Among 12 crystals that contain aluminium, which one has a minimum direct gap of 1.58 eV, to within 0.30 eV? Each candidate is calculated in turn with G0W0@PBE, using VASP 6.6.1. The geometries come from an earlier relaxation with PBE. The following table gives the known mean atomic mass for each candidate.

| candidate | structure | mean atomic mass (u) |
|---|---|---|
| Al3GaP2N2 | Pm | 30.1 |
| Ga3AlAs4 | P-4m2 | 67.0 |
| AlGaSbAs | P3m1 | 73.3 |
| AlN | WC type | 20.5 |
| AlH3 | R-3c | 7.5 |
| Al3InO6 | R3 | 29.2 |
| AlGa3O6 | Cm | 33.2 |
| AlIn2P3 | I-4m2 | 58.3 |
| AlHO2 | Pmn2_1 | 15.0 |
| AlGaF6 | R-3 | 26.3 |
| La3AlO6 | Amm2 | 54.0 |
| AlB2N3 | Cm | 15.1 |

Among crystals that contain aluminium, a higher mean atomic mass has mostly gone with a smaller minimum direct gap in earlier results. This helps us decide which candidate to try.

The first candidate is AlGa3O6, whose minimum direct gap comes out at 4.45 eV. The value lies above the target, and the next choice is therefore La3AlO6, with a higher mean atomic mass of 54.0 u. Its result is 4.96 eV. The result for La3AlO6 moved away from the target, against the rule of thumb, so the mean atomic mass is not all that matters. The search continues. Since the value is too high, we try AlGaSbAs, whose mean atomic mass is higher at 73.3 u. The result is 0.77 eV. A straight line through the last two results puts the target at a mean atomic mass of about 69.6 u. Of the remaining candidates, Ga3AlAs4 comes nearest (67.0 u), and it gives 1.22 eV. From a straight line through the two most recent results, we need a mean atomic mass of about 62.0 u. AlIn2P3, with 58.3 u, is the closest of the remaining candidates and gives 1.79 eV. This crystal meets the requirement, so no further candidates need to be checked.